Matching a target band gap within crystals of three elements

Using RPBE in GPAW, we compute the band gap of 10 crystals of three elements one by one until a candidate reaches 4.264 eV within 0.200 eV. We relax all crystal structures with PBE before these calculations.

All candidates come with a known mean atomic mass, given in the following table.

| candidate | mean atomic mass (u) |
|---|---|
| Ni4Si3Ge (Pm) | 49.0 |
| ZrTaMo (Cmmm) | 122.7 |
| SiGeO4 (P6_3) | 27.5 |
| AlPtMo6 (Pm-3) | 99.7 |
| ZrMo3N4 (P2/m) | 54.4 |
| Zr3HfO8 (I-42m) | 48.3 |
| WMoO6 (P4/mmm) | 47.0 |
| MgSn2O3 (P3m1) | 51.6 |
| LiTaO3 (P4/mbm) | 47.2 |
| In2AsN (P3m1) | 79.6 |

The choice of candidates follows a trend seen in earlier results for crystals of three elements. In these, a higher mean atomic mass usually comes with a smaller band gap.

1. The first candidate is WMoO6, whose band gap comes out at 0.245 eV.
2. A lower mean atomic mass should raise the result, so we calculate SiGeO4, with 27.5 u, and find 4.297 eV.

The crystal thus meets the target of 4.264 eV, and no further candidate is needed.